The bulk modulus across crystals of three elements: finding a match to a target

Using PET-OMAD-S in UPET, we calculate the bulk modulus of 15 crystals of three elements one at a time until one comes to 44 GPa, within 8 GPa. Earlier calculations give the following values of mean nearest-neighbour distance for the candidates.

```
candidate,structure,mean nearest-neighbour distance (Å)
AlInSe3,P6_3/mmc,2.553
Zr3HfN4,Pm-3m,2.268
SnPb4S5,Immm,2.916
TaVN2,Imm2,2.100
HfNb2Si6,C222,2.586
Pt2TeS,P2_1/m,2.388
VRuSi,half-Heusler,2.447
CrW2O9,Cmmm,1.849
ZnAgPt2,P4/mmm,2.669
AlAgO2,P6_3/mmc,1.963
LiMgAs,Pnma,2.640
YInAg2,Heusler,2.978
Hf3Si3N8,P31c,1.819
Pb2SeS,Imma,2.982
Ti2CuRu,P4mm,2.563
```

Among crystals of three elements, a larger mean nearest-neighbour distance has mostly gone together with a lower bulk modulus in earlier results, and we use this to choose.

The first candidate is AlAgO2, with a bulk modulus of 165 GPa. Too high. The next candidate, AlInSe3, has a larger mean nearest-neighbour distance (2.553 Å) and gives 66 GPa. From a straight line through the last two results, the target should lie at a mean nearest-neighbour distance of about 2.684 Å. Among the remaining crystals, ZnAgPt2 is closest with 2.669 Å. Its result is 178 GPa. This is a step in the wrong direction: ZnAgPt2 departs from the target despite the rule of thumb. So the mean nearest-neighbour distance does not decide everything, and we carry on. To bring the value down, we pick Pb2SeS, whose mean nearest-neighbour distance of 2.982 Å is larger. This yields 50 GPa. That matches 44 GPa within the tolerance, so this crystal is the one sought, found after four runs.